# Finding the share of Te replaced by Se that gives ZnCu2GeTe4 (I-4) a target band gap

Here the goal is a band gap of 1.116 eV for ZnCu2GeTe4 (I-4), to within 0.020 eV, by adjusting the share of Te replaced by Se. I did the calculations with HSE06 in the unnamed plane-wave code. Runs are only possible at 0, 25, 50, 75 and 100 %, so I'll stick to those.

First I tried 25 %. That gives 0.780 eV. That is too low, and one run doesn't tell me which way to go, so I made a second run at 75 %. It gives 1.069 eV. The change was in the right direction, just too small, so the next run was at 100 %, which gives 1.151 eV. I ended up bracketing 1.116 eV between 75 % and 100 %. These are adjacent settings and neither gets within the tolerance. Of the two, 100 % comes closest at 1.151 eV, and linear interpolation puts the target at about 89 %.

To sum up, here is each run in the sequence I carried them out:

| share replaced (%) | band gap (eV) |
|---|---|
| 25 | 0.780 |
| 75 | 1.069 |
| 100 | 1.151 |